We look for the biaxial strain in the (110) plane that brings the in-plane stress of Sn (I4/mmm) to -0.72 GPa, within 0.10 GPa, using r2SCAN calculations in GPAW. We can compute the crystal only at -2.4, -1.2, +1.2 and +2.4 %.

A first calculation at +1.2 % yields 0.64 GPa.

The current value is too high. It is known that more stretching needs more tensile stress, so the search shifts to -1.2 % and finds -0.76 GPa.

That meets the target of -0.72 GPa within the tolerance, so no further runs are needed.

If we interpolate between the runs, the setting for exactly -0.72 GPa is about -1.13 %.